Target: a mean nearest-neighbour distance of 1.985 Å, within 0.030 Å. Candidates: 12 crystals of two elements. Method: CHGNet 0.3.0+D3(BJ) in the chgnet package, one candidate per run. For each candidate, the mean atomic mass is known in advance. The table lists it.

| candidate | mean atomic mass (u) |
|---|---|
| SiGe (zinc blende) | 50.4 |
| Nb2O5 (Cmcm) | 38.0 |
| SnO2 (CdI2 type) | 50.2 |
| CdBr2 (R-3m) | 90.7 |
| Ta3N5 (Cmcm) | 76.6 |
| HgS (wurtzite) | 116.3 |
| V2O5 (Cmcm) | 26.0 |
| As2S3 (Pnma) | 49.2 |
| Bi2O3 (Fd-3m) | 93.2 |
| Sb2O5 (Cmcm) | 46.2 |
| Ta2O5 (Cmcm) | 63.1 |
| PbO (Pbcm) | 111.6 |

Earlier results for crystals of two elements show that those with a higher mean atomic mass mostly have a larger mean nearest-neighbour distance. This guides the choice of candidates.

Run 1: Bi2O3, with a mean nearest-neighbour distance of 2.153 Å.

Above target, so the next candidate is CdBr2, with a lower mean atomic mass of 90.7 u. It gives 2.798 Å.

The result for CdBr2 runs against the expected trend. The mean atomic mass does not fully determine the outcome. Further candidates follow. Since the value is above the target, the search moves to a lower mean atomic mass. Nb2O5, at 38.0 u, yields 1.890 Å.

A straight line through the two latest results gives a mean atomic mass of about 43.5 u. Sb2O5 comes nearest with 46.2 u, and its result is 1.980 Å.

With this result inside the tolerance, the crystal is identified and the search is complete after four runs.